The question is at which pressure the lattice parameter a of LaS (rock salt) reaches 5.7675 Å, within 0.0060 Å. Calculations with r2SCAN in GPAW are used to answer it. The accessible settings are limited to 0, 2, 4 and 6 GPa, and the answer is therefore confined to these values.

At 0 GPa, the result was 5.8885 Å. The present result is too high, and because pressure usually shortens the lattice parameters, the appropriate side of the range is clear. The next run, at 4 GPa, returned 5.8050 Å. According to a linear estimate based on the last two runs, the target lies at about 5.8 GPa. The nearest possible setting is 6 GPa, and it gave 5.7687 Å. This result falls within the accepted tolerance around the target of 5.7675 Å. No further setting was tested.